## Locating the share of Zr replaced by Hf at which ZrPtGe (half-Heusler) attains a target density

The aim is to find the share of Zr replaced by Hf at which the density of ZrPtGe (half-Heusler) reaches 11.003 g/cm³, within 0.100 g/cm³. This is determined by a series of PBEsol calculations in VASP. Within this study, a crystal can be evaluated at 0, 25, 50, 75 and 100 % only.

At 0 %, the initial calculation yields 10.333 g/cm³. The first run used the extreme setting, and the value it gave is too low. Only settings on one side of the range remain, so 25 % is tried next. It gives 11.005 g/cm³. The result lies within the tolerance, so the search is concluded.